### Finding the pressure at which Ti (bcc) reaches a chosen density of states near the Fermi level

Using GPAW and PBEsol, we search for the pressure at which Ti (bcc) reaches a density of states near the Fermi level of 2.130 states/eV per atom within 0.008 states/eV per atom. Calculations are available only at the following settings: 0, 1.5, 3 and 6 GPa.

Starting at 0 GPa, the calculation yields 2.170 states/eV per atom. Here the first result is too high, and it came from an extreme setting. That leaves settings on one side only. Taking 1.5 GPa next, we obtain 2.127 states/eV per atom. We have reached the target of 2.130 states/eV per atom within the tolerance, so we stop.